Among 10 crystals of four elements, we look for one with a band gap of 0.628 eV, to within 0.100 eV. Candidates are calculated one after another with PW91 in GPAW. The structures used here are those relaxed with PBEsol. The candidates, with their known mean atomic mass:

| candidate | structure | mean atomic mass (u) |
|---|---|---|
| Al4SbAsP2 | Pm | 46 |
| Mn4Pb4As3P | Pmm2 | 109 |
| MgZnGe2O6 | R3 | 33 |
| CaCuTeO | Pmmm | 62 |
| GaInBiSb | R3m | 129 |
| Ga2InBN4 | Pm | 40 |
| Y2AsPSe8 | I-4m2 | 76 |
| Li2Ga2Te3Se | Fmm2 | 77 |
| Zr2HfTiO8 | Cmm2 | 45 |
| TiV2RuO8 | C222 | 32 |

Earlier results for crystals of four elements show that those with a higher mean atomic mass mostly have a smaller band gap. This guides the choice of the next candidate.

1. Ga2InBN4 is calculated first and gives 1.363 eV.
2. The last result is too high, so the next candidate has a higher mean atomic mass: CaCuTeO, with 62 u. It gives 0.000 eV.
3. Fitting a straight line to the last two results gives a mean atomic mass of roughly 52 u. Of those left, Al4SbAsP2 (46 u) is nearest, and its value is 0.582 eV.

This is the crystal that was looked for. The search took three runs.